Strain normal to the plane of HgTe (P3_221) versus biaxial strain in the (0001) plane: search for a target value

Target: a strain normal to the plane of -0.7 % for HgTe (P3_221), within 0.1 %. The biaxial strain in the (0001) plane is varied, and each run is calculated with PBE in VASP. Runs can be made at -2, -1, +1 and +2 % and at no other settings.

At -1 %, the first run yields 0.5 %. The current value is too high, and a crystal that is stretched in a plane usually gets thinner across it. The search therefore moves to +1 %, which yields -0.4 %.

Fitting a straight line to the last two runs puts the target near +1.7 %. At +2 %, the nearest available setting, the result is -0.7 %. The result is within tolerance, which ends the search after three runs.